**Tuning the mean nearest-neighbour distance of PdPtGe (Pm) by share of Pt replaced by Ir**

PdPtGe (Pm), mean nearest-neighbour distance. Want 2.4734 Å, within 0.0020 Å. Will scan share of Pt replaced by Ir. PBEsol calculations in VASP. We can compute at 0, 33.3, 66.7 and 100 % and at no other settings.

Started at 33.3 %. Result: 2.4788 Å. Too high. Probe at 0 % to find the direction. It gives 2.5036 Å. Wrong way. Tried the other side, at 100 %: 2.4604 Å. From a straight line through the last two results: about 70 %. Nearest setting, 66.7 %, gives 2.4737 Å. That is within the tolerance. We stop here.